Finding the strain along [010] under uniaxial stress that gives GaInSeS2 (Cmc2_1) the wanted minimum direct gap

Using evGW@r2SCAN in VASP 6.6.1, we look for the strain along [010] under uniaxial stress at which the minimum direct gap of GaInSeS2 (Cmc2_1) equals 2.88 eV to within 0.01 eV. Before the calculations, all structures were relaxed with a different method, r2SCAN+D3(BJ). Keep in mind that calculations are available only at -2.25, -1.5, -0.75 and 0 %, so the answer has to be one of these settings.

The calculation at 0 % comes out at 2.98 eV. Result of the first run, at an extreme setting: too high. Settings on one side are therefore excluded, and −1.5 % is run next. It gives 2.88 eV. This meets the target of 2.88 eV within the tolerance, so no further runs are needed.